Using PBE in VASP 6.6.1, we vary the biaxial strain in the (110) plane for GaAs (zinc blende) until its density comes to 5.122 g/cm³, within 0.010 g/cm³. The set of possible settings is limited to -1.5, -0.75, 0, +0.75 and +1.5 %.

Starting at -1.5 %, we get 5.173 g/cm³. So far the result is too high, and stretching a crystal usually lowers its density. That points to 0 % as the next setting. It gives 5.060 g/cm³.

A linear estimate from the last two runs puts the target near -0.82 %. We run at -0.75 %, the closest setting available, and get 5.117 g/cm³. This is within the tolerance, so the search ends here.